For ZnSnO3 (C2/m), the biaxial strain in the (100) plane is varied until the volume per atom equals 12.968 Å³ within 0.010 Å³. Each run is a PET-OMat-S calculation in UPET. Only the settings -0.8, 0, +0.8 and +1.6 % can be run.

At 0 %, the first result is 12.790 Å³. The current value is too low. Since stretching a crystal usually gives it more volume, the next run uses +0.8 %. It gives 12.876 Å³. The last two runs, joined by a straight line, give an estimate of about +1.66 %. The next run is at +1.6 %, the nearest setting available, and gives 12.965 Å³. This is within tolerance of the target, and the search ends.